Searching among crystals of four elements for a given maximum atomic spin moment

Calculations with LDA, carried out in SIESTA for one candidate after another, are used to find which of 14 crystals of four elements has a maximum atomic spin moment of 1.9 μB within 0.1 μB. For the structures themselves, a prior relaxation with PBE was used.

Earlier calculations give the density of states near the Fermi level of each candidate, as listed in the following table.

| candidate | structure | DOS within 0.2 eV of the Fermi level (states/eV per atom) |
|---|---|---|
| MnCo2RuPb2 | P-3m1 | 0.585 |
| MnCoNi2B2 | Fmm2 | 0.892 |
| Sc3MnBC3 | Cm | 0.569 |
| Mn2Fe3Ni4Pd | P4mm | 0.897 |
| FeCo3Ni3Pd | P4mm | 1.216 |
| CoNiPdPt | Pmmm | 1.554 |
| Co2PdIrGe2 | P-6m2 | 1.141 |
| MnFeCo3Ni3 | P4mm | 1.257 |
| BaRu2PbO6 | Imm2 | 0.682 |
| CoNi2PtB2 | Fmm2 | 0.678 |
| NbRuPb2O6 | P4/mmm | 0.371 |
| BaSrV2O6 | P-6m2 | 0.481 |
| NiPt2RuSi4 | Pm | 0.393 |
| VBiN2F2 | Cmmm | 0.578 |

Earlier results for crystals of four elements show that those with a higher density of states near the Fermi level mostly have a larger maximum atomic spin moment. This trend guides the choice of candidates.

Calculated first, FeCo3Ni3Pd has a maximum atomic spin moment of 2.6 μB. Above the target as it is, this result calls for a crystal with a lower density of states near the Fermi level. The choice falls on Mn2Fe3Ni4Pd, with 0.897 states/eV per atom, which gives 3.4 μB. Contrary to the rule of thumb, Mn2Fe3Ni4Pd lies further from the target than the previous candidate. The density of states near the Fermi level alone does not decide the outcome, and the search goes on. Since the value exceeds the target, the search moves to NiPt2RuSi4, whose density of states near the Fermi level of 0.393 states/eV per atom is lower. Its result is 0.0 μB. Fitting a straight line to the last two results gives about 0.675 states/eV per atom as the density of states near the Fermi level for the target. With 0.678 states/eV per atom, CoNi2PtB2 is the nearest candidate left, and it comes out at 0.7 μB. Since the value falls short of the target, the search moves to MnCoNi2B2, whose density of states near the Fermi level of 0.892 states/eV per atom is higher. Its result is 1.8 μB. Since this falls within the tolerance, the search is complete and this crystal is the answer.